## A search among crystals of four elements for a chosen volume per atom

Using PBEsol in GPAW 26.7.0, I calculated the volume per atom for one candidate at a time, to find which of 12 crystals of four elements reaches 26.957 Å³ within 0.700 Å³. The mean atomic mass is already known for every candidate and is listed below:

\begin{tabular}{lr}
\hline
candidate & mean atomic mass (u) \\
\hline
Tl2NiPbTe4 (I-42m) & 148.13 \\
Rb2ZnNiCl6 (P-3m1) & 50.77 \\
Ca2Y2Sb2C (P-6m2) & 73.36 \\
Au4PIO4 (C2/m) & 100.97 \\
AlGa2InO6 (R3) & 37.72 \\
LiFe6Ge3Sn (R3m) & 61.69 \\
Cs4Au4I7Br5 (Cmm2) & 130.37 \\
GeSnSb4Se8 (Cm) & 93.58 \\
Zr3Hf3C2N2 (R3) & 86.12 \\
Ta2W4CN5 (Cm) & 98.28 \\
AlBPN (Pmm2) & 20.69 \\
CsTiTlF6 (P3m1) & 55.46 \\
\hline
\end{tabular}

Among crystals of four elements, a higher mean atomic mass has mostly gone together with a larger volume per atom in earlier results, and this guided the search. The search began with AlBPN, which gave 11.107 Å³. As the value was too low, I moved to Zr3Hf3C2N2, whose mean atomic mass of 86.12 u is higher. It gave 14.291 Å³. This value is too low. A higher mean atomic mass was called for, so I chose Tl2NiPbTe4, at 148.13 u, which gave 28.128 Å³. On a straight line through the two latest results, the target corresponds to a mean atomic mass of about 142.88 u. Among the remaining crystals, Cs4Au4I7Br5 is closest at 130.37 u. It gave 37.147 Å³. The result for Cs4Au4I7Br5 moved away from the target, against the rule of thumb, so the mean atomic mass is evidently not all that counts. I continued the search nonetheless. As the value was too high, I moved to GeSnSb4Se8, whose mean atomic mass of 93.58 u is lower. It gave 26.864 Å³. This is the crystal I was looking for, so the search ends here.